Among 13 crystals that contain phosphorus, a crystal with a minimum direct gap of 1.599 eV, to within 0.030 eV, was sought. Candidates were calculated one after another with G0W0@PBEsol, using VASP. The atomic positions and cell shapes were taken from an earlier relaxation with PBE. The table below gives the known mean atomic mass of each candidate.

```
candidate  structure  mean atomic mass (u)
LaZnPO        P4/nmm                  62.8
Al4P3N         P-43m                  26.9
AlGa2As2P       Imm2                  57.9
Ga3As2P         Imm2                  65.0
AlBP2           P3m1                  24.9
AlBP2          P-4m2                  24.9
Ga3As2P         P3m1                  65.0
LiPF6            R-3                  19.0
AlGa3P4         Pmm2                  45.0
Al3InP4         Amm2                  40.0
AlGa2InP4         Pm                  50.6
Al4As3P         Amm2                  45.5
Ga2AsP            Cm                  61.3
```

In earlier results for crystals that contain phosphorus, crystals whose mean atomic mass was higher mostly had a smaller minimum direct gap. Candidates were chosen with this in mind.

The first calculation, for AlGa2As2P, yielded 1.893 eV.

To lower the result, a candidate with a higher mean atomic mass was selected, namely Ga2AsP (61.3 u). It gave 1.594 eV.

This crystal satisfied the requirement of 1.599 eV, and the search closed after two runs.